Using vdW-DF-C09 in SIESTA 5.4.2, we searched for the pressure at which the minimum direct gap of H4CSN2 (P2_1/c) came to 3.855 eV, within 0.030 eV. For the geometry, structures that had previously been relaxed with HSE06+D3 were used. We were able to run the calculations at 0, 2, 4 and 8 GPa and at no other settings.

I started at 0 GPa, which gave 4.383 eV. With the first result too high at the outermost setting, only one direction was left to search. I then ran 2 GPa, and it gave 4.215 eV. From a straight line through the two most recent runs, the target lay at about 6.3 GPa. The next run was made at 8 GPa, the nearest available setting, and gave 3.855 eV. This result was close enough to the target of 3.855 eV, and the search was stopped after three runs.